# Search over share of S replaced by Se for a chosen band gap of Na3SbS4 (I-43m)

For Na3SbS4 (I-43m), the share of S replaced by Se is varied until the band gap reaches 2.169 eV within 0.050 eV. Each run is an r2SCAN calculation in the unnamed plane-wave code. Results are available for 0, 25, 50, 75 and 100 %, and nowhere in between.

At 50 %, the starting run gives 1.867 eV. One run cannot show the direction, and this one came out too low. The next run, at 100 %, gives 1.438 eV. A linear estimate from the previous two runs gives about 15 %. Next comes 25 %, the nearest available setting, with 2.153 eV. With the target of 2.169 eV met within the tolerance, the search ends.